# Tuning the band gap of AlN (wurtzite) by strain along [11-20] under uniaxial stress

At which strain along [11-20] under uniaxial stress does the band gap of AlN (wurtzite) reach 3.867 eV, within 0.010 eV? PBEsol calculations in CP2K are used to find out. Only -1.5, -0.75, 0, +0.75 and +1.5 % can be used as settings for the runs.

At 0 %, the first calculation yields 3.983 eV. With the value too high and only one point so far, the next calculation is placed at +1.5 %, which yields 3.872 eV. This is within the tolerance, so the search ends after two runs.